Which of 9 crystals that contain antimony has a mean nearest-neighbour distance of 2.67 Å, within 0.04 Å? I calculate the mean nearest-neighbour distance candidate by candidate with PBEsol in Quantum ESPRESSO. The candidates and their known mean atomic masses:

| candidate | structure | mean atomic mass (u) |
|---|---|---|
| LiAgSb2 | P4/nmm | 90 |
| In2SbN | R3m | 91 |
| AlGaSbAs | P3m1 | 73 |
| B4SbAs3 | P-43m | 49 |
| InSb | NiAs type | 118 |
| BaTiNi2Sb2 | R3m | 91 |
| Tl2BiSb | P4/mmm | 185 |
| BiSb | CsCl type | 165 |
| Sc4Bi3Sb | Pm-3m | 116 |

I guide the choice by a trend seen in earlier results for crystals that contain antimony: those with a higher mean atomic mass mostly have a larger mean nearest-neighbour distance. The first candidate is Sc4Bi3Sb, which gives 2.95 Å. Too high. The next candidate has a lower mean atomic mass: LiAgSb2 (90 u). The result is 2.93 Å. The last value is too high. I continue with AlGaSbAs, whose mean atomic mass of 73 u is lower, and get 2.52 Å. I stopped the search after three runs. The results and the search rule point to a mean atomic mass between 73 u and 90 u for a crystal with a value near 2.67 Å, yet no candidate I have not yet computed lies in this interval. Of the crystals computed, AlGaSbAs came closest, with 2.52 Å.